Calculations at the PBEsol level with FLEUR MaX-R8.1 were used to find the biaxial strain in the (111) plane for which the minimum direct gap of ZnSe (zinc blende) equals 1.02 eV to within 0.01 eV. Only the settings -1, 0, +1 and +2 % could be sampled in the calculations.

The search was started at 0 %, where 1.25 eV was found. The value was too high. To establish the direction of the change, a further run was carried out at +1 %, which gave 1.13 eV. Linear estimation from the last two runs gives approximately +1.9 %. The calculation was therefore performed at +2 %, the nearest setting available, and gave 1.02 eV. Agreement within the tolerance was thereby reached after three runs, and the search was ended.

For reference, the runs discussed above are tabulated below in the order in which they were made.

| strain (%) | minimum direct gap (eV) |
|---|---|
| 0 | 1.25 |
| 1 | 1.13 |
| 2 | 1.02 |